**Search over shear strain between [1-100] and [11-20] for a given band gap of SnS2 (CdI2 type)**

The aim of this series of runs is to find the shear strain between [1-100] and [11-20] at which the band gap of SnS2 (CdI2 type) reaches 2.48 eV, within 0.01 eV. Each run is an HSE06+D3 calculation in VASP. Because runs are possible only at 0, +1.2, +2.4 and +3.6 %, any setting outside this list lies beyond what the data set can address.

The first run, at +2.4 %, gives 2.31 eV. Because the value falls short of the target and the right direction cannot be told from a single run, a second run is placed at +1.2 %, with the result 2.40 eV. Drawing a straight line through the two most recent results puts the target at about +0.1 %. The closest setting that can be used is 0 %, which gives 2.48 eV. The result falls within the tolerance around the target 2.48 eV, which ended the search after three runs.